**Search for the biaxial strain in the (0001) plane that gives HfSe2 (CdI2 type) the wanted maximum zone-centre phonon frequency without LO shift**

The aim is to find the biaxial strain in the (0001) plane at which HfSe2 (CdI2 type) has a maximum zone-centre phonon frequency without LO shift of 199.54 cm⁻¹ (within 0.80 cm⁻¹), using PBE+rVV10L calculations carried out with VASP. At 0, +1, +2 and +3 %, and at no other setting, runs could be performed.

At 0 %, the initial value is 214.61 cm⁻¹. Here the opening run sat at a limit of the range and came out too high. The search therefore turns to the remaining side, where +1 % gives 209.53 cm⁻¹.

A linear estimate from the last two points puts the target near +3.0 %, so the next run is at +3 %, the closest available setting. It yields 199.20 cm⁻¹. The result meets the target of 199.54 cm⁻¹ within the tolerance, which ends the search.